# Matching a set maximum gap near the Fermi level across boron-doped crystals

This entry searches 12 boron-doped crystals for a maximum gap near the Fermi level of 1.752 eV. A deviation of 0.200 eV is accepted. Each candidate is calculated in turn with PBEsol in VASP.

The distance to the site's neighbours of every candidate is known from earlier calculations. It is listed below.

| candidate | crystal structure | defect | mean distance to neighbours (Å) |
|---|---|---|---|
| Si5SnC6 | Cm | B-doped, cell of 24 atoms | 1.75 |
| Si4GeSnN8 | P1 | B-doped, cell of 28 atoms | 1.66 |
| Si5GeC6 | P3m1 | B-doped, cell of 48 atoms | 1.95 |
| Al4C3 | R-3m | B-doped, −1.5% biaxial strain in the (0001) plane, cell of 28 atoms | 2.00 |
| TiSiO4 | Cmmm | B-doped, cell of 24 atoms | 2.03 |
| Si3SnC4 | R3m | B-doped, −0.5% biaxial strain in the (111) plane, cell of 32 atoms | 2.01 |
| GeO2 | P3_121 | B-doped, cell of 27 atoms | 1.47 |
| Zn3Cd2S5 | R3m | B-doped, cell of 30 atoms | 1.99 |
| Si3Ge3N8 | Imm2 | B-doped, cell of 28 atoms | 1.99 |
| SiCO4 | P2_1 | B-doped, cell of 24 atoms | 1.47 |
| SiO2 | P4_2/mnm | B-doped, cell of 24 atoms | 1.92 |
| SiC | wurtzite | B-doped, cell of 36 atoms | 1.94 |

Among boron-doped crystals, a larger distance to the site's neighbours mostly goes with a smaller maximum gap near the Fermi level. This rule comes from earlier results. It is used to pick the next candidate.

1. The first candidate is B-doped Si4GeSnN8. Its maximum gap near the Fermi level comes out as 2.650 eV.
2. The value is too high. The search moves to a larger distance to the site's neighbours. For B-doped SiO2, with 1.92 Å, the result is 5.014 eV.
3. The step to B-doped SiO2 went the wrong way. The rule of thumb does not always hold. The distance to the site's neighbours is one factor among others. Since the value exceeds the target, B-doped TiSiO4 follows, with a larger distance to the site's neighbours of 2.03 Å. It yields 1.513 eV.
4. The linear estimate from the last two results is a distance to the site's neighbours of roughly 2.02 Å. B-doped Si3SnC4, with 2.01 Å, is the closest of those left, and its result is 1.223 eV.
5. The result for B-doped Si3SnC4 moved away from the target. This runs against the rule of thumb. So the distance to the site's neighbours is not all that counts. The search goes on. A result that is too low calls for a smaller distance to the site's neighbours. The candidate B-doped SiC has 1.94 Å. It yields 1.798 eV.

The crystal matches the target within the tolerance. No further candidates are needed.